I look for the pressure that gives Na9Ga4 (Cmcm) a lattice parameter a of 5.241 Å, within 0.010 Å. Method: MACE-MPA-0, run in MACE 0.3.16. Only 0, 1, 2 and 3 GPa can be computed, so I stay with those.

At 0 GPa the result is 5.341 Å. The value so far is too high. Since pressure usually shortens the lattice parameters, I moved to 1 GPa, which gave 5.247 Å. This result is within the tolerance, so no further runs are needed.